The task is to find the biaxial strain in the (10-10) plane at which the minimum direct gap of ZnS (wurtzite) reaches 1.97 eV, within 0.01 eV. This is determined by calculations with PBEsol in FLEUR. Only the settings -0.75, 0, +0.75 and +1.5 % can be run.

A first calculation at −0.75 % yields 2.18 eV. The first run used a setting at one end of the range, and its result was too high. Only settings on one side of it remain, so 0 % is run next. It gives 2.15 eV. The change was in the right direction but too small. A run further on, at +0.75 %, yields 2.06 eV. A straight line through the last two points meets the target at about +1.50 %, so the next run is at +1.5 %, the nearest available setting. It gives 1.97 eV. The deviation from the target is within the tolerance, which ends the search.